The target is a refractive index of 1.6, with a tolerance of 0.1, and the candidates are 11 crystals that contain strontium. Their refractive index is calculated individually with PBEsol in VASP. From earlier calculations, the band gap of the candidates is as follows.

| candidate | band gap (eV) |
|---|---|
| SrCl2 (rutile) | 5.238 |
| Sr2CaMoO6 (Fm-3m) | 2.062 |
| Sr2ZrHfO6 (P4/mmm) | 3.416 |
| Sr3CaO4 (Pm-3m) | 3.174 |
| SrBrF (P4/nmm) | 5.022 |
| SrCaTi2O6 (I-42m) | 2.196 |
| SrHfO3 (cubic perovskite) | 3.687 |
| SrCaO2 (P-3m1) | 3.165 |
| K2SrTa2O7 (I4/mmm) | 2.029 |
| BaSr3Br2N2 (Pm) | 1.517 |
| Sr2ZrHfO6 (I4/m) | 3.851 |

Earlier results for crystals that contain strontium show that those with a larger band gap mostly have a lower refractive index. This guides the choice of the next candidate. Sr3CaO4 is calculated first and gives 2.0. Too high a result calls for a larger band gap. The candidate SrBrF, at 5.022 eV, gives 1.8. The value lies above the target. Choosing a larger band gap, the next candidate is SrCl2 at 5.238 eV, giving 1.6. The crystal sought has thereby been found, after three runs in total.